For SrGaGeH (P3m1), the volume per atom depends on the biaxial strain in the (10-10) plane. Runs with PET-OMat-S+D3(BJ) in UPET are used to find where it equals 18.886 Å³, within 0.060 Å³. Only the settings -2, -1, 0, +1 and +2 % can be computed.

Starting at +2 %, we obtain 19.290 Å³.
At this stage the value is too high. Because stretching a crystal usually gives it more volume, the search moves to 0 %. The result is 18.699 Å³.
A linear estimate from the last two runs puts the target near +0.6 %. We run at +1 %, the closest available setting, and obtain 18.999 Å³.
The settings 0 % and +1 % are neighbours in the list of those available. The target of 18.886 Å³ lies between their results. Neither result falls within the tolerance. The closer of the two is +1 %, with 18.999 Å³. A straight line between the two results reaches the target at about +0.6 %.